Using HSE06@PBE in GPAW, we searched for the biaxial strain in its plane at which the electron affinity of InSe (single layer) came to 4.11 eV, within 0.02 eV. The atomic positions and cell shapes came from an earlier relaxation with PBEsol. For this question, the available settings were -1.5, -0.75, 0, +0.75 and +1.5 %, and each run used one of these values.

The search began at 0 %, with a result of 4.01 eV. The value was below the target. Since one run could not show the direction, a second run was made at -1.5 %, which gave 3.82 eV. A linear estimate based on the last two runs gave about +0.79 %. The run at the nearest available setting, +0.75 %, gave 4.11 eV. Since this lay within the tolerance, no further runs were needed, and three runs had been made in total.